This section looks for the pressure at which WMoO6 (P4/mmm) has a lattice parameter c of 3.8026 Å. A deviation of 0.0020 Å is allowed. The calculations use PBE in CP2K. We were limited to runs at 0, 3, 6 and 9 GPa.

The search begins at 0 GPa. Here the result is 3.8180 Å. So far the result is too high. Since pressure usually shortens the lattice parameters, the next setting should be 3 GPa. The run with 3 GPa gives 3.8013 Å.

This result is within the tolerance of the target. The search ends here. Interpolation between the runs suggests that 3.8026 Å is reached exactly at about 2.77 GPa.